This search looks for the share of Zr replaced by Nb at which the lattice parameter a of ZrB2 (P6/mmm) comes to 3.1447 Å, within 0.0060 Å. Each run uses PET-OMAD-S in UPET 0.3.1. Only the values 0, 33.3, 66.7 and 100 % can be sampled in the calculations.

The starting point is 33.3 %. It gives 3.1277 Å.

The value is too low. A second run, at 0 %, is needed to see which way to go. It gives 3.1557 Å. The results for 0 % and 33.3 % lie on either side of the target of 3.1447 Å. These settings are neighbours. Neither is within the tolerance, so no setting fits. The nearest result is 3.1557 Å, from 0 %. Between the two, a straight line reaches the target at about 13 %.